I wanted to find the strain along [001] under uniaxial stress at which YPt (Pnma) has a mean nearest-neighbour distance of 2.9196 Å (tolerance 0.0040 Å), so I ran UPET 0.3.1 with PET-MAD-S 1.6 at several settings. I can't choose the setting freely. The runs can be done at -2.4, -1.2, 0, +1.2 and +2.4 % and at no other values.

At 0 %, the first result was 2.8921 Å. The last result was too low, and since stretching a crystal usually moves its atoms apart, +1.2 % was the sensible next setting. That run gave 2.9088 Å. Following a straight line through the last two results, I expected the target near +2.0 %. So I tried +2.4 %, the nearest setting, and got 2.9207 Å. This is close enough to 2.9196 Å, and the search ended with that run.